Which of the crystals that contain rubidium meets the effective electron mass target

Using PBEsol in VASP, candidates from 12 crystals that contain rubidium are calculated in turn to find an effective electron mass of 0.190 mₑ, within 0.030 mₑ. Band gap of each candidate, from earlier calculations:

```
candidate            band gap (eV)
CsRbGe2Cl6 (P4/mmm)          0.577
Cs3RbCl4 (Im-3m)             4.959
Rb2LiInCl6 (R-3m)            3.337
RbGaO2 (Fd-3m)               2.577
CsRbBa2I6 (Pmn2_1)           3.583
Rb2CdI3Cl (Immm)             1.874
Rb4ZnHgCl8 (Pm)              3.083
RbCu3S2 (C2/m)               0.472
RbKS3 (Cmc2_1)               1.312
Rb2BrClO6 (Cm)               3.898
Rb2ZnSeSO6 (R-3m)            3.798
RbCaInP2 (P-4m2)             0.815
```

The choice follows earlier results for crystals that contain rubidium: those with a larger band gap mostly have a larger effective electron mass as well. Rb2BrClO6 is calculated first and gives 0.836 mₑ. That is too high, so the next candidate should have a smaller band gap: RbCu3S2, with 0.472 eV, which gives 0.219 mₑ. That matches the target of 0.190 mₑ within the tolerance. Search done after two runs.